Among 8 crystals of space group Pmm2, the aim was to find one with a density of 9.362 g/cm³, within 0.200 g/cm³. Each candidate was calculated separately with PET-OMat-S in UPET. The following table lists the candidates with their mean atomic mass, which did not need to be calculated.

```
candidate    mean atomic mass (u)
NiPd2Rh                      93.6
In2B2SbAs2P                  69.2
Al3Ga3As2N4                  41.3
NiCu2Ag                      73.4
Mg2Cd2Te3S                   86.0
FeCoPd2                      81.9
Ti4Al2BiSb                   72.0
HfSi5Ge2C4                   42.7
```

For crystals of space group Pmm2, earlier results had shown that a higher mean atomic mass mostly went with a higher density. The next candidate was chosen with this in mind. I started with NiPd2Rh, which gave 11.091 g/cm³. The value was too high. The next candidate therefore had a lower mean atomic mass: FeCoPd2, with 81.9 u, which gave 9.983 g/cm³. A linear estimate from the last two results placed the target at a mean atomic mass of about 75.3 u. The nearest candidate left was NiCu2Ag (73.4 u), which gave 9.325 g/cm³. This matched the target of 9.362 g/cm³, and the search was stopped.